The task is to find, among 12 crystals of space group Pmm2, a crystal with a Debye temperature of 375.0 K give or take 10.0 K. We work through the candidates one by one, using PET-OMat-S in UPET 0.3.1. The following table gives the known mean atomic mass for every candidate.

| candidate | mean atomic mass (u) |
|---|---|
| Zn3Ag3Ge2 | 83.13 |
| In3Cu2Au2Sn | 123.03 |
| Co2NiAg | 71.11 |
| Al4NiCu2Rh | 49.58 |
| Zn2Cd2Te3Se | 102.17 |
| Nb3AlAgMo3 | 87.68 |
| VCrN2 | 32.74 |
| Ga3InSbN3 | 60.97 |
| Mn2Co3Pt3 | 108.99 |
| PtIrW2 | 188.75 |
| NiCuIrRu | 103.88 |
| Ti2TaNbSi8 | 49.52 |

When choosing among crystals of space group Pmm2, it helps that a higher mean atomic mass has mostly gone with a lower Debye temperature in earlier results for such crystals. We let this guide the search.

Our first calculation is for Nb3AlAgMo3, with a result of 321.9 K. Too low. The next candidate should have a lower mean atomic mass, so we pick Zn3Ag3Ge2, with 83.13 u, and get 157.6 K. Here the rule of thumb did not hold, since Zn3Ag3Ge2 moved the result away from the target. The mean atomic mass is only part of the picture, and the search continues. We are too low, which points to a crystal with a lower mean atomic mass. With 49.52 u, Ti2TaNbSi8 fits, and it gives 515.7 K. A straight line through the last two results puts the target at a mean atomic mass of about 62.73 u. Of the candidates left, Ga3InSbN3 comes nearest (60.97 u), and it gives 380.8 K. So this crystal is the one we were searching for, and we can stop here.